Here's the question: at which pressure does the volume per atom of ZrTiSi2 (Pmmm) reach 14.6 Å³, to within 0.1 Å³? We answer it with r2SCAN calculations in VASP. Our options for the calculation are 0, 4, 8, 12 and 16 GPa. Any answer has to be one of these.

The first run, at 0 GPa, gives 16.2 Å³.

So far the result is too high. We know that pressure lowers the volume per atom. That points us to 8 GPa, which comes out at 15.3 Å³.

A straight line through the last two runs hits the target at about 14.2 GPa. The nearest available setting is 16 GPa, and there we get 14.6 Å³.

Close enough to 14.6 Å³, and the search ends after three runs.

Below is every run from the steps above, kept in the order they happened.

```json
[
  {"pressure (GPa)": 0, "volume per atom (Å³)": 16.2},
  {"pressure (GPa)": 8, "volume per atom (Å³)": 15.3},
  {"pressure (GPa)": 16, "volume per atom (Å³)": 14.6}
]
```